Picking one of the films that contain tungsten by its density of states near the Fermi level

I searched 12 films that contain tungsten for one with a density of states near the Fermi level of 0.59 states/eV per atom, allowing 0.03 states/eV per atom either way. The density of states near the Fermi level of each candidate came from a separate LDA calculation in Quantum ESPRESSO. From earlier calculations, the mean nearest-neighbour distance of each candidate is already known:

| candidate | crystal structure | film | mean nearest-neighbour distance (Å) |
|---|---|---|---|
| RuReW2(010) | – | 9 Å, Ru at the surface | 2.60 |
| WMo(100) | Cmmm | 6.3 Å | 2.58 |
| WP(100) | Pnma | 8.5 Å | 2.42 |
| WMoN2(11-20) | P6_3/mmc | 5.6 Å | 2.06 |
| WMoSi4(100) | C2/m | 7.8 Å | 2.51 |
| WAs(110) | I4_1md | 4.7 Å | 2.53 |
| TiTaWMo(010) | Cmm2 | 9.1 Å | 2.67 |
| WMo4(110) | I4/m | 14.8 Å | 2.64 |
| AlCoW(0001) | P3_112 | 10.7 Å | 2.48 |
| TiWCN(11-20) | P3m1 | 7.2 Å | 2.05 |
| Nb2W3Mo2(001) | C2/m | 14.0 Å | 2.64 |
| MnW3(0001) | R-3m | 3.6 Å | 2.34 |

A helpful pattern from earlier work on films that contain tungsten is that those with a larger mean nearest-neighbour distance mostly have a higher density of states near the Fermi level. We can use that to decide which candidate to try.

The search begins with WMoSi4(100). Its density of states near the Fermi level is 0.50 states/eV per atom. Since the value falls short, the next candidate is WMo(100), whose mean nearest-neighbour distance of 2.58 Å is larger. The result is 1.25 states/eV per atom. A linear estimate from the last two runs gives a mean nearest-neighbour distance of roughly 2.52 Å. The nearest crystal still available is WAs(110) (2.53 Å), with a result of 0.59 states/eV per atom. That is close enough to 0.59 states/eV per atom, so the search stops with this crystal.